Using GPAW with PBE, the formation energy is calculated for one candidate at a time, to find which of 10 crystals that contain aluminium has a value of −0.1541 eV/atom, within 0.0300 eV/atom.

For each candidate, the mean nearest-neighbour distance has been calculated before, and the values are given in the table below.

```
candidate    structure  mean nearest-neighbour distance (Å)
AlGa2Sb3            Cm                                2.688
AlCu         CsCl type                                2.595
Al4NiPt3            R3                                2.534
ZrAl2Cu         P4/nmm                                2.739
Al2Ga2InAs5         Cm                                2.502
AlCo6W           P-6m2                                2.502
SrAl4           I4/mmm                                2.807
AlInCO          P6_3mc                                1.995
SrLaAlO4          I4mm                                2.103
Zr6AlSiC4        P-6m2                                2.400
```

Among crystals that contain aluminium, a larger mean nearest-neighbour distance has mostly been found together with a higher formation energy in earlier results, so this helped decide which candidate to try next.

For the first candidate, Al2Ga2InAs5, the calculated formation energy is −0.3738 eV/atom. The result lies below the target, so AlCu is tried next, as its mean nearest-neighbour distance is larger (2.595 Å). It gives −0.1493 eV/atom. This matches the target of −0.1541 eV/atom within the tolerance, so the search among the crystals ends here.